At which strain along [0001] under uniaxial stress does the mean nearest-neighbour distance of CdS (wurtzite) equal 2.5297 Å, within 0.0004 Å? Calculations with PBEsol in VASP settle it. Only -2, -1, 0, +1 and +2 % can be used. Other settings are not available for runs.

First run: at -1 %, the value is 2.5227 Å. So far the result is too low. Since stretching a crystal usually moves its atoms apart, the search moves to 0 %. That run gives 2.5247 Å.

A linear estimate from the last two runs points to about +2.5 %. The closest setting that can be used is +2 %. The result there is 2.5295 Å. This is within the tolerance. The search ends.